One at a time, candidates from 10 crystals of space group Pm-3m are calculated with PBEsol in VASP until one shows a bulk modulus of 200 GPa, within 5 GPa.

Previous calculations provide the volume per atom for all candidates.

```
candidate  volume per atom (Å³)
Ba4SO3                    24.01
Sc3PbS4                   19.37
Sc4CN3                    11.49
Hg3PbTe4                  28.73
SnPb3F8                   16.84
La3PbS4                   24.82
NiRu3Si8                  14.35
Y3InC                     23.03
Y4AsP3                    22.43
Y3PbS4                    21.66
```

For crystals of space group Pm-3m, previous results indicate that the bulk modulus is mostly lower where the volume per atom is larger. The search uses this to select candidates.

First, Hg3PbTe4 is calculated. Its bulk modulus comes out as 53 GPa.

Since the value is too low, NiRu3Si8 is chosen next for its smaller volume per atom of 14.35 Å³. It yields 176 GPa.

A straight line through the last two results suggests a volume per atom near 11.54 Å³. Sc4CN3, at 11.49 Å³, is the nearest remaining candidate and yields 199 GPa.

The search ends with Sc4CN3, whose value of 199 GPa lies within the tolerance, after three runs.